We want the share of Na replaced by Li at which NaBr (rock salt) has a volume per atom of 24.6 Å³, within 0.3 Å³. To find it, runs are made with PBE in VASP. Only the settings 0, 25, 50, 75 and 100 % are available for calculation.

At 25 %, the starting point, the result is 26.0 Å³. Too high, then. Since one run alone does not indicate the direction, we make a second at 75 % and obtain 22.8 Å³. A straight line through the last two runs reaches the target at about 47 %. The nearest available setting is 50 %, which gives 24.5 Å³. This is within the tolerance of the target, and the search is complete.